The thickness of a film with (11-20) faces at which Al2SbP (R3m) reaches a chosen electron affinity

We look for the thickness of a film with (11-20) faces that brings the electron affinity of Al2SbP (R3m) to 3.702 eV, allowing a deviation of 0.001 eV. The runs are PBE0@PBE calculations carried out in GPAW 26.7.0. The crystal structures had been relaxed beforehand with a different method, r2SCAN. Calculations are available only at 4.1, 8.3, 12.4 and 16.6 Å, so the answer has to be chosen from among these settings.

At 4.1 Å, the first run gives a value of 3.062 eV.

We started at one end of the available settings, and the value there is too low. Only the settings on the opposite side can help, so the next run uses 8.3 Å and yields 3.605 eV.

We are closer but not yet there, so the next run goes further, to 16.6 Å, and gives 3.704 eV.

Since the results at 8.3 Å and 16.6 Å bracket the target, we choose 12.4 Å, which lies between them, and obtain 3.702 eV.

The result agrees with 3.702 eV to within the tolerance, and no further runs are needed.

The following table gathers the runs from the steps above, kept in the sequence in which they were made.

```
thickness (Å)	electron affinity (eV)
4.1	3.062
8.3	3.605
16.6	3.704
12.4	3.702
```